Among 11 crystals that contain selenium, we seek one with a band gap of 1.858 eV within 0.060 eV. The band gap is calculated for one candidate at a time with PBE+D3(BJ)+U in VASP 6.6.1. All calculations were performed on structures previously relaxed at the PBEsol level. The table below lists the previously known mean atomic mass of each candidate.

<table>
<tr><th>candidate</th><th>structure</th><th>mean atomic mass (u)</th></tr>
<tr><td>Cu4SeSO2</td><td>P2</td><td>49.65</td></tr>
<tr><td>Mg7PbTe2Se6</td><td>Amm2</td><td>69.15</td></tr>
<tr><td>Nd2SeO2</td><td>P-3m1</td><td>79.89</td></tr>
<tr><td>ZnHgSiSe4</td><td>I-4</td><td>87.13</td></tr>
<tr><td>Mg7ZnTe2Se6</td><td>Amm2</td><td>60.28</td></tr>
<tr><td>Mg7HgTe2Se6</td><td>Amm2</td><td>68.73</td></tr>
<tr><td>ZnHgSiSe2S2</td><td>P-4</td><td>73.73</td></tr>
<tr><td>Lu2SeO2</td><td>P-3m1</td><td>92.18</td></tr>
<tr><td>ZnHgSiSe2S2</td><td>C2</td><td>73.73</td></tr>
<tr><td>Zn6TeSe3S2</td><td>P3m1</td><td>68.41</td></tr>
<tr><td>La2SeO2</td><td>P-3m1</td><td>77.76</td></tr>
</table>

Among crystals that contain selenium, previous calculations indicate that a higher mean atomic mass generally accompanies a larger band gap, and the selection is made accordingly.

1. Calculation of the band gap of ZnHgSiSe2S2 (C2), the first candidate, gives 1.127 eV.
2. This result is too low, so a crystal with a higher mean atomic mass is chosen next: Nd2SeO2, with a mean atomic mass of 79.89 u. It gives 1.885 eV.

Its result meets the target of 1.858 eV, so this is the crystal that was looked for.